At which biaxial strain in the (001) plane does the minimum direct gap of TeH2O4 (P2_12_12_1) reach 2.49 eV, within 0.01 eV? Calculations with r2SCAN+D3(BJ) in GPAW answer this. Keep in mind that the crystal can be computed at -2.25, -1.5, -0.75 and 0 % only.

Starting at 0 %, we obtain 2.39 eV.
Next comes −1.5 %, which gives 2.46 eV. It is chosen because the first run, made at the extreme setting, gave a value that was too low, so only settings on the opposite side are left to try.
From a straight line through the two latest points, the target should be near −2.14 %. At −2.25 %, the nearest possible setting, we get 2.48 eV.
Since this value lies within the tolerance, no further run is needed.